The question now is at which biaxial strain in its plane the electron affinity of HfSeS (single layer) reaches 4.640 eV, to within 0.005 eV. I answer it with HSE06@PBE calculations in GPAW 26.7.0. These values rest on structures that had already been relaxed, using r2SCAN rather than the present method. The runs I have available cover 0, +0.8, +1.6 and +2.4 % and nothing in between.

To start, I take +1.6 % and get 4.674 eV. The result lies above the target, and a second run is needed to find the direction. At 0 % it comes out at 4.740 eV. From a straight line through the two latest points I estimate about +2.42 %. So I run at +2.4 %, the nearest setting available, and find 4.642 eV. This is close enough to the target of 4.640 eV, and the search ends after three runs.

I collect every run from the steps above in the following table, in the order in which they were made.

```
strain (%)  electron affinity (eV)
1.6                          4.674
0                            4.740
2.4                          4.642
```